Searching crystals that contain strontium for a chosen effective hole mass

To find a crystal with an effective hole mass of 1.065 mₑ, within 0.030 mₑ, among 8 crystals that contain strontium, we calculate the effective hole mass of the candidates one by one, with revTPSS in VASP 6.6.1.

Before choosing, we list the band gap of each candidate, which earlier calculations have already provided.

```
candidate,structure,band gap (eV)
SrCaTeS,R3m,1.6
SrCaMg4Sb4,C2/m,0.9
BaSrZnTeO6,F-43m,1.1
Sr2SiO4,I4/mmm,4.2
Sr2ZnTeO6,Fm-3m,1.4
Sr2ZrTiO6,P4/mmm,1.9
SrTiO3,cubic perovskite,1.9
Sr2NbSbO6,I4/m,0.9
```

In earlier results for crystals that contain strontium, the band gap and the effective hole mass mostly rise together: a larger band gap tends to come with a larger effective hole mass. This informs which candidate we take.

1. We start with Sr2SiO4, which gives 1.144 mₑ.
2. Since the value is too high, we pick a candidate with a smaller band gap. That is Sr2ZrTiO6, at 1.9 eV, which yields 1.259 mₑ.
3. The result for Sr2ZrTiO6 moved away from the target, against the rule of thumb, so the band gap is not all that counts. We continue with the search. Since the value is too high, we pick a candidate with a smaller band gap. That is Sr2ZnTeO6, at 1.4 eV, which yields 1.071 mₑ.

With this crystal the target of 1.065 mₑ is met, and the search ends after three runs.